## Biaxial strain in the (010) plane as a control on the in-plane stress of AlAgSeS (Cc)

Which biaxial strain in the (010) plane gives AlAgSeS (Cc) an in-plane stress of −1.352 GPa, within 0.100 GPa, is the question here, and calculations with PBE in VASP settle it. Only the settings -1.5, -0.75, +0.75 and +1.5 % enter the calculations, so the answer must come from among them.

A first run at +0.75 % returns 0.667 GPa.

The search now has a value that is too high. Because more stretching needs more tensile stress, it turns to −1.5 %, and this run produces −1.296 GPa. This meets the target of −1.352 GPa within the tolerance, so no further runs are needed.